## How to find the biaxial strain in the (0001) plane that gives Si3SnC2 (P3m1) a wanted in-plane stress

Our question is simple to state: what biaxial strain in the (0001) plane brings the in-plane stress of Si3SnC2 (P3m1) to −2.349 GPa, to within 0.500 GPa? Calculations with PET-OMat-S in UPET 0.3.1 will tell us. Runs are available at -2.4, -1.2, +1.2 and +2.4 % and at no other settings.

We start at +2.4 % and get 4.560 GPa. A value that is too high can be corrected with some basic physics: more stretching needs more tensile stress. So we move to +1.2 %. This gives 2.344 GPa. From a linear estimate through the last two runs we get about −1.3 %, so we run at the nearest available setting, −1.2 %. It gives −2.346 GPa. This is within the tolerance of the target, so the search ends here after three runs.